## Which biaxial strain in the (001) plane gives YBiSbBrO4 (I4/mmm) the wanted band gap

The question is at which biaxial strain in the (001) plane the band gap of YBiSbBrO4 (I4/mmm) reaches 0.64 eV, within 0.02 eV. I answered it with PBEsol calculations in SIESTA. Only -0.75, 0, +0.75 and +1.5 % are available as settings for the runs.

The first run is at 0 % and gives 0.77 eV. That is too high, and one run does not show which way to go, so the second run is at +1.5 %. It gives 0.58 eV. A straight line through the last two runs reaches the target at about +1.03 %. The nearest available setting is +0.75 %, which gives 0.67 eV. Neither +0.75 % nor +1.5 % gets within the tolerance of the target value 0.64 eV, although the target lies between their results and no setting lies between them. +0.75 % is nearer, at 0.67 eV. Linear interpolation between the two gives about +1.00 %.